Using HSE06 in the unnamed plane-wave code, the gap between filled and empty levels is calculated for candidates from 12 chromium-doped crystals in turn until one lies within 0.2 eV of 3.7 eV.

The table lists the distance to the site's neighbours of each candidate, taken from earlier calculations.

| candidate | crystal structure | defect | mean distance to neighbours (Å) |
|---|---|---|---|
| InGaZnO4 | R3m | Cr-doped, cell of 28 atoms | 2.05 |
| Ta2O5 | Cmmm | Cr-doped, cell of 28 atoms | 1.87 |
| BiFeO3 | R3c | Cr-doped, cell of 40 atoms | 2.10 |
| CuInS2 | I-42d | Cr-doped, cell of 40 atoms | 2.47 |
| SiO2 | P4_2/mnm | Cr-doped, cell of 48 atoms | 1.86 |
| HfO2 | P4_2/nmc | Cr-doped, cell of 24 atoms | 1.82 |
| CaF2 | fluorite | Cr-doped, cell of 24 atoms | 2.32 |
| Mo3Te4 | R-3 | Cr-doped, cell of 28 atoms | 2.66 |
| MnGa2Se4 | I-4 | Cr-doped, cell of 35 atoms | 2.54 |
| ZrSiO4 | I4_1/amd | Cr-doped, cell of 48 atoms | 1.73 |
| Al2O3 | R-3c | Cr-doped, cell of 40 atoms | 1.96 |
| Hf3N4 | I-43d | Cr-doped, cell of 28 atoms | 2.29 |

The candidates are chromium-doped crystals. For such chromium-doped crystals, earlier results link a larger distance to the site's neighbours with a smaller gap between filled and empty levels in most cases. The choice relies on this link.

1. The search starts with Cr-doped SiO2, which gives 2.1 eV.
2. Below target. Next is Cr-doped ZrSiO4, chosen for its smaller distance to the site's neighbours (1.73 Å), with the result 3.7 eV.

The value falls inside the tolerance. This is the crystal the search was for.